# Finding the thickness of a film with (11-20) faces that gives CdS (wurtzite) a chosen band gap

We want to know at which thickness of a film with (11-20) faces the band gap of CdS (wurtzite) comes to 1.72 eV, allowing a deviation of 0.03 eV. Calculations with PBEsol in VASP give the answer. You may choose only among 4.1, 6.2, 8.3 and 10.3 Å, since no other settings can be run.

The first run, at 6.2 Å, gives 2.04 eV.

That is too high. To find out which way to move, a second run at 4.1 Å is needed. It gives 2.37 eV.

Since the last step went the wrong way, the next run is at 10.3 Å, on the other side. The result is 1.73 eV.

With this result close enough to 1.72 eV, the search ends after three runs.